Which of the crystals of four elements has the wanted Debye temperature

The task is to find, among 12 crystals of four elements, a crystal with a Debye temperature of 409 K, give or take 10 K. We compute the candidates one by one with SevenNet-0 in SevenNet 0.13.0.

For each candidate, the volume per atom is known from earlier calculations:

```
candidate,structure,volume per atom (Å³)
SrNb2PbO6,P4/mmm,13.72
Ba8ZrHfO12,R-3,19.09
Cd2SnTe2Se,Imm2,28.33
KNaTa2O6,P4/mmm,12.86
Al3GaCd2S8,C2,23.45
Zr2HfTiSi8,Cm,16.17
Ca6SnPbO2,Fm-3m,22.96
In6SbAs2P3,P31m,28.94
LuScSi2O7,C2,12.24
ZrCoRuSi2,I-4m2,14.69
Zr2TaRuO8,Imm2,12.45
Cs2NiPd2Se4,Fmmm,29.53
```

We use a trend from earlier results for crystals of four elements: where the volume per atom is larger, the Debye temperature is mostly lower. The search begins with Ba8ZrHfO12. The result is 302 K. Since the result is too low, the next candidate has a smaller volume per atom: SrNb2PbO6, at 13.72 Å³, giving 407 K. That matches 409 K. The search ends after two runs.